### Searching crystals of space group I-42d for a wanted Young's modulus

Using UPET with PET-OMAD-S+D3(BJ), we calculate the Young's modulus of 8 crystals of space group I-42d one at a time until one comes within 6.00 GPa of 48.77 GPa. The table below summarizes what earlier calculations give for the volume per atom of each candidate.

| candidate | volume per atom (Å³) |
|---|---|
| Be2SeS | 15.01 |
| Zr2SiN4 | 12.20 |
| MgGeN2 | 11.54 |
| ZnGeSb2 | 27.06 |
| GaAlSb2 | 27.86 |
| InCuTe2 | 28.64 |
| MgSnN2 | 13.65 |
| Hf2SiN4 | 11.90 |

Looking at earlier results for crystals of space group I-42d, a larger volume per atom usually comes with a lower Young's modulus. The search makes use of this. First up is GaAlSb2, which gives 72.20 GPa. Too high, so a larger volume per atom is called for. The next choice is InCuTe2, at 28.64 Å³, and it yields 48.08 GPa. That settles it: this is the crystal the search set out to find.